Among 10 films that contain silver, we seek one with a surface energy of 1.220 J/m² (within 0.030 J/m²). Candidates are calculated singly, with EAM in LAMMPS, until one meets this.

Each candidate's mean nearest-neighbour distance, known from earlier work of this kind, is given in the table that follows.

| candidate | crystal structure | film | mean nearest-neighbour distance (Å) |
|---|---|---|---|
| Co2Cu4Ag(100) | C2/m | 15.8 Å | 2.52 |
| CoCuAg(11-20) | P3m1 | 6.6 Å | 2.51 |
| Ag3Pd(100) | Pnnm | 5.0 Å | 2.77 |
| Al3Ag(001) | C2/m | 14.9 Å | 2.80 |
| AgW3(010) | Immm | 4.4 Å | 2.74 |
| Mg2Ag5(001) | C2/m | 13.2 Å | 2.83 |
| AlAg(100) | P2/m | 3.7 Å | 2.77 |
| Co3Ag(100) | I4/mmm | 7.4 Å | 2.56 |
| CoAg(11-20) | WC type | 6.8 Å | 2.54 |
| AlCuAg2(11-20) | P3m1 | 8.5 Å | 2.66 |

For films that contain silver, previous results indicate that the surface energy is mostly lower where the mean nearest-neighbour distance is larger. The search makes use of this when choosing the next crystal.

For the first candidate, Mg2Ag5(001), the surface energy comes out at 0.906 J/m².

That is too low, so the next candidate is a crystal with a smaller mean nearest-neighbour distance: AlCuAg2(11-20), whose mean nearest-neighbour distance is 2.66 Å. It gives 1.200 J/m².

The result fits the target, so this is the crystal in question. In all, two runs were made.